Question: which pressure gives TaNb2N3 (Immm) a volume per atom of 10.62 Å³, to within 0.02 Å³? Runs with VASP at the r2SCAN level settle it. Runs are available only at 0, 1.5, 3 and 6 GPa.

At 0 GPa, the starting value is 10.76 Å³.
The current value is too high. Pressure lowers the volume per atom, so 1.5 GPa is the next choice, and it gives 10.71 Å³.
A linear estimate from the last two runs puts the target at about 4.2 GPa, so we run the closest setting, 3 GPa, and get 10.66 Å³.
Still short of the target after the last step, we go further to 6 GPa, which yields 10.56 Å³.
Neither 3 GPa nor 6 GPa, which are neighbours among the available settings, gives a result within tolerance, although 10.62 Å³ lies between the two. The nearest result is 10.66 Å³, from 3 GPa. Interpolating linearly gives about 4.2 GPa.